Using ABINIT with PBE+D3(BJ), the minimum direct gap is calculated for one of 9 crystals that contain hydrogen after another, until one comes within 0.10 eV of 6.05 eV.

The table below lists the volume per atom of each candidate, taken from earlier calculations.

| candidate | structure | volume per atom (Å³) |
|---|---|---|
| K2CaH2Cl2 | P4/mmm | 25.9 |
| LiHO | P4/nmm | 8.4 |
| AlHO2 | Pnnm | 6.9 |
| AlHO2 | Pmmn | 8.1 |
| AlHO2 | Pnma | 7.4 |
| AlHO2 | Pmn2_1 | 7.1 |
| AlHO2 | Cmc2_1 | 8.0 |
| K2CaH2I2 | P4/mmm | 31.8 |
| K2CaH2Br2 | P4/mmm | 28.1 |

In earlier results for crystals that contain hydrogen, the ones with a larger volume per atom mostly had a smaller minimum direct gap. This serves as a guide for the search.

The first crystal calculated is AlHO2 (Cmc2_1). Its minimum direct gap is 5.53 eV. To bring the value up, a crystal with a smaller volume per atom is needed. AlHO2 (Pnnm), with a volume per atom of 6.9 Å³, gives 6.22 eV. Too high. Moving to a larger volume per atom, the next choice is AlHO2 (Pnma) (7.4 Å³), which yields 5.93 eV. Too low. Moving to a smaller volume per atom, the next choice is AlHO2 (Pmn2_1) (7.1 Å³), which yields 6.01 eV. That is close enough to 6.05 eV, which makes this the crystal the search was after.